**Searching crystals that contain sulfur for a target volume per atom**

Using SIESTA 5.4.2 with PBE, we go through 13 crystals that contain sulfur, one at a time, to find a volume per atom of 25.350 Å³ within 0.600 Å³.

The candidates and their mean atomic mass, which is known in advance, are as follows.

```
candidate    structure  mean atomic mass (u)
GaInS3              Cm                  56.1
TlCu4S3         P4/mmm                  69.3
FeCo8Se3S5        I4mm                  54.4
Al2S3             R-3c                  30.0
ZnHgSeS           Pmm2                  94.3
LiNiSO             R3m                  28.4
Ca3Zr2Te3S4       I4mm                  67.8
Cu2ZnSnS4        I-42m                  54.9
La2SeS          P4/mmm                  97.2
Mg2SeS              Cm                  39.9
CdHgSeS           P3m1                 106.0
SnPb6S7           R-3m                 113.3
Hg4Te3S           Pmm2                 152.2
```

Earlier results give us a hint for crystals that contain sulfur. Those whose mean atomic mass is higher mostly have a volume per atom that is larger, so we pick candidates with that in mind.

The first candidate is Al2S3, with a volume per atom of 17.781 Å³.

Since the result is below the target, we pick a crystal with a higher mean atomic mass, namely TlCu4S3 (69.3 u). It gives 17.942 Å³.

We need to go up, so we try a higher mean atomic mass: SnPb6S7 at 113.3 u, which gives 27.139 Å³.

The last two results, joined by a straight line, call for a mean atomic mass of about 104.7 u. We take CdHgSeS, the nearest remaining match at 106.0 u, and get 27.730 Å³.

The result for CdHgSeS moved away from the target, against the rule of thumb, so the mean atomic mass is not all that counts. The search goes on. We need to come down, so we try a lower mean atomic mass: ZnHgSeS at 94.3 u, which gives 25.363 Å³.

This is close enough, so the search ends with this crystal after five runs.